Which of 10 films that contain potassium has a band gap of 4.9 eV, within 0.2 eV? The band gap is calculated with PBEsol in Quantum ESPRESSO 7.5, one candidate at a time. From earlier calculations, the mean nearest-neighbour distance is already known for each candidate:

| candidate | crystal structure | film | mean nearest-neighbour distance (Å) |
|---|---|---|---|
| KSbO2(001) | C2/c | 11.5 Å | 2.1465 |
| K2Ni2Au(100) | – | 7 Å, Ni at the surface | 2.7196 |
| KClO3(010) | P2_1/m | 11.2 Å | 1.7409 |
| CsKF2(110) | P4/mmm | 5.7 Å | 2.6721 |
| KHgSb(11-20) | P6_3/mmc | 4.8 Å | 2.8983 |
| K2Cu2Au(100) | – | 7 Å, Cu at the surface | 2.8053 |
| K2GeF6(10-10) | P-3m1 | 19.5 Å | 2.0305 |
| KCl(001) | rock salt | 6.2 Å | 3.0815 |
| KCaCO3F(11-20) | P-6m2 | 5.1 Å | 1.7719 |
| K5Sr2As3(100) | I4/mmm | 8.1 Å | 3.2359 |

For films that contain potassium, the mean nearest-neighbour distance and the band gap mostly move in opposite directions in earlier results, with a larger mean nearest-neighbour distance going with a smaller band gap. The choice below follows this.

The first candidate is KHgSb(11-20), with a band gap of 0.9 eV.

That is too low, so the next candidate should have a smaller mean nearest-neighbour distance: KSbO2(001), with 2.1465 Å. It gives 1.8 eV.

With the value below the target, KClO3(010) is chosen for its smaller mean nearest-neighbour distance of 1.7409 Å. It yields 5.1 eV.

That is within the tolerance, so this crystal is the answer, found after three runs.